**Finding the biaxial strain in the (0001) plane at which HgTe (P3_221) reaches the wanted mean nearest-neighbour distance**

For HgTe (P3_221), the aim is to find the biaxial strain in the (0001) plane at which the mean nearest-neighbour distance becomes 2.715 Å, within 0.001 Å. This was done with r2SCAN, using the unnamed plane-wave code. Keep in mind that we can run it at -2, -1, 0, +1 and +2 %, and at no other setting.

The first run, at 0 %, gave 2.705 Å. That is too low, and from one run alone it isn't clear which way to go, so the second run was at -1 %. It gave 2.710 Å.

The linear estimate from the two latest runs is about -2.0 %. At -2 %, the nearest setting available, the result was 2.715 Å. This result is close enough to 2.715 Å, so no further runs are needed. The search took three runs in total.